**Screening crystals that contain aluminium for a target volume per atom**

Calculations with MACE-MPA-0 in MACE 0.3.16 were run on one candidate at a time to find which of 15 crystals that contain aluminium had a volume per atom of 10.76 Å³, within 0.70 Å³. The candidates and their known mean atomic mass were as follows.

| candidate | structure | mean atomic mass (u) |
|---|---|---|
| Al2Co3Cu3 | Amm2 | 52.7 |
| AlGa2In2Sb5 | Cm | 100.5 |
| PrYAl4 | F-43m | 56.3 |
| Zr3HfAl12 | Amm2 | 48.5 |
| MgAl4HgO8 | F-43m | 32.9 |
| PrAlO3 | R-3c | 43.2 |
| AlIn6As7 | Cm | 88.6 |
| AlGaInAs3 | Cm | 72.7 |
| Al2CuRh | P2/m | 55.1 |
| Ti2AlCu | P4/mmm | 46.6 |
| YZr3HfAlN2 | P3m1 | 74.5 |
| Al2Ga2GeSb2Te | C2 | 79.6 |
| AlIn3P4 | P-43m | 61.9 |
| Al2B2PN3 | Amm2 | 18.6 |
| AlNi6Sb | Pmm2 | 62.6 |

Earlier results for crystals that contain aluminium showed that those with a higher mean atomic mass mostly had a larger volume per atom. This guided the choice of candidates. The first calculation, for Al2Ga2GeSb2Te, gave 28.59 Å³. Being too high, the value called for a crystal with a lower mean atomic mass. MgAl4HgO8, at 32.9 u, was chosen and gave 10.57 Å³. Its result lay close enough to the target of 10.76 Å³, so this was the crystal that was looked for.